We searched for the pressure that brought the mean nearest-neighbour distance of Ge2Sn4Te3Se3 (P2/m) to 2.940 Å, within 0.007 Å, using PET-MAD-S 1.6 calculations performed with UPET. The grid of settings comprised 0, 2, 4 and 8 GPa only.

At 0 GPa, the initial calculation yielded 3.019 Å.

Because pressure usually brings the atoms closer together, and the result up to that point was too high, 2 GPa was chosen next. It gave 2.979 Å.

The straight line through the previous two runs crossed the target at about 4.0 GPa. At 4 GPa, the setting nearest to this, the value was 2.944 Å.

The value was within the tolerance, and the search was complete after three runs.